### Identification of a crystal with a specified mean nearest-neighbour distance among crystals that contain germanium

The objective was a mean nearest-neighbour distance of 2.12 Å, within 0.04 Å, from one of 14 crystals that contain germanium. Candidates were calculated one after another in VASP 6.6.1 with rSCAN.

The table below gives the known mean atomic mass for every candidate.

| candidate | structure | mean atomic mass (u) |
|---|---|---|
| Mg2Ge3 | C2/m | 53 |
| SiGe7 | Cm | 67 |
| Ni3Pd3Si2Ge | P-6 | 69 |
| NiGe2 | fluorite | 68 |
| Si3Ge | P3m1 | 39 |
| Si2GeSnO8 | Immm | 31 |
| Ge3Sn | Fm-3m | 84 |
| Si2GeO6 | C222 | 25 |
| LaFeGe3 | I4mm | 83 |
| Mg2Ge | antifluorite | 40 |
| TaGe2B | P3m1 | 84 |
| SiGeO4 | Cmmm | 27 |
| Nb3GeSnC3 | Pmm2 | 63 |
| Si5Ge3PbC3 | P3m1 | 50 |

Earlier results for crystals that contain germanium showed that those with a higher mean atomic mass mostly had a larger mean nearest-neighbour distance. This trend was used to choose the next candidate. A first calculation for LaFeGe3 returned 2.46 Å. To bring the value down, a lower mean atomic mass was needed. SiGe7, at 67 u, was calculated and returned 2.43 Å. The value was above the target. Si5Ge3PbC3 followed, with a lower mean atomic mass of 50 u, and yielded 2.11 Å. This crystal fulfilled the target, 2.12 Å, and the search ended after three runs.